At which biaxial strain in the (001) plane does the density of TiTaO4 (I-4m2) reach 6.49 g/cm³, within 0.01 g/cm³? To answer this, we ran r2SCAN calculations in VASP. Keep in mind that results exist only at -0.8, 0, +0.8 and +1.6 %.

We start at 0 %, which gives 6.45 g/cm³.

So far the result is too low. We know that stretching a crystal usually lowers its density, so the search moves to -0.8 %. That run gives 6.49 g/cm³.

This lands within the tolerance around the target of 6.49 g/cm³, so no further runs are needed.